It is to be found which of 14 crystals that contain tellurium reaches a minimum direct gap of 1.60 eV to within 0.08 eV. For this, PBEsol calculations in GPAW 26.7.0 are run on one candidate at a time. Known values of the mean atomic mass are available for every candidate, as listed here.

| candidate | structure | mean atomic mass (u) |
|---|---|---|
| CdCu2SiTe4 | Ama2 | 97.25 |
| MgZn5Te3S3 | P3m1 | 69.18 |
| B2TeS2 | I4_1md | 42.67 |
| MgCd2Te3 | I-4m2 | 105.32 |
| NaAsTeSe | P3m1 | 76.12 |
| ZnCdHgTe3 | P3m1 | 126.86 |
| ZnCdTeSe | P3m1 | 96.09 |
| TiOsTe | half-Heusler | 121.90 |
| Be3CdTe2Se2 | Pm | 69.07 |
| Al2TeS2 | I4_1md | 49.14 |
| Mg3HgTe3S | P3m1 | 86.05 |
| NaGa2AgTe4 | I-4 | 97.59 |
| Mg4Te3Se | I-42m | 69.87 |
| MgZnTe2 | Cm | 86.22 |

The selection is guided by a trend seen in earlier results for crystals that contain tellurium: where the mean atomic mass is higher, the minimum direct gap is mostly smaller.

A first calculation was made for B2TeS2, giving 1.74 eV. Since the result was too high, Al2TeS2 was chosen next for its higher mean atomic mass of 49.14 u. A value of 2.62 eV was obtained. With Al2TeS2, the result moved in the wrong direction, contrary to the rule of thumb. The mean atomic mass alone is evidently not decisive, and the search was carried on. Since the result was too high, Mg3HgTe3S was chosen next for its higher mean atomic mass of 86.05 u. A value of 0.65 eV was obtained. A linear estimate from the last two results places the target near a mean atomic mass of 68.25 u. The closest remaining candidate is Be3CdTe2Se2, at 69.07 u, for which 1.59 eV was obtained. This crystal is therefore taken to be the one sought, and the search is concluded after four runs.